# Searching films with (100) faces for a given ionisation energy

Problem: which of the 9 films with (100) faces has an ionisation energy of 5.8 eV, to within 0.2 eV? The ionisation energy is calculated with HSE06@PBE in GPAW 26.7.0, one candidate at a time. All structures were first relaxed using PBE.

The following table lists the band gap for each candidate, taken from earlier calculations.

```
candidate         crystal structure                    film  band gap (eV)
Li3AgBrCl3(100)                I4mm                   5.2 Å          4.739
Sr2ZnCdP2F2(100)                  –  8 Å, Cd at the surface          1.091
YAlGaN3(100)                   P2_1                  10.2 Å          2.937
SnO2(100)                      Pbcn                   9.6 Å          2.521
Al4GaP5(100)                    I-4                   4.4 Å          1.316
GaAlN2(100)                  Pmn2_1                   4.8 Å          2.770
CsLiBr2(100)                 P4/nmm                  13.1 Å          5.289
SiGeO4(100)                    Cmmm                  15.3 Å          4.396
GaAlAs2(100)                  P-4m2                  18.3 Å          1.601
```

In earlier results for films with (100) faces, the band gap and ionisation energy mostly rise together, a larger band gap going with a higher ionisation energy. This shapes the choice.

First, SiGeO4(100): 9.4 eV.

Too high. We therefore take Sr2ZnCdP2F2(100), whose band gap is smaller (1.091 eV), and obtain 4.0 eV.

The linear estimate for the band gap is about 2.193 eV. The nearest candidate left is SnO2(100) (2.521 eV), giving 9.3 eV.

A straight line through the last two results puts the target at a band gap of about 1.577 eV. Of those left, GaAlAs2(100) is nearest (1.601 eV) and gives 5.5 eV.

Result: no crystal found. On the evidence so far and the rule behind the search, the band gap of the crystal sought is expected to lie between 1.601 eV and 2.521 eV. The remaining candidates all fall outside this range. For reference, the closest value was 5.5 eV, obtained for GaAlAs2(100).